### A search over biaxial strain in the (0001) plane for a chosen volume per atom of Sn3Te4 (R-3m)

This search concerned the biaxial strain in the (0001) plane needed for Sn3Te4 (R-3m) to reach a volume per atom of 32.66 Å³, within 0.04 Å³. The volume per atom was calculated with r2SCAN+rVV10, using the unnamed code. The calculations were restricted to the settings -0.75, 0, +0.75 and +1.5 %, and no other values were accessible.

Starting at 0 %, the first result was 32.91 Å³.

Because stretching a crystal usually gives it more volume, and the value obtained so far was too high, the appropriate next setting was −0.75 %. It gave 32.66 Å³.

Since this fell within the tolerance, the search stopped after two runs.